This search looked for the strain along [001] under uniaxial stress at which Ga2SbAs (P-4m2) had a mean nearest-neighbour distance of 2.567 Å, within 0.001 Å. All runs used PBE in Quantum ESPRESSO 7.5. Runs were limited to 0, +1.5, +3 and +4.5 %, and the answer was sought among these settings only.

A first run was made at 0 %. It gave 2.561 Å. So far the value had been too low. It is established that stretching a crystal usually moves its atoms apart, so +3 % was chosen for the next run, and it gave 2.573 Å. A straight line through the last two runs reached the target at about +1.5 %. The nearest available setting was +1.5 %, which gave 2.568 Å. That result was close enough to 2.567 Å, so the search stopped after three runs.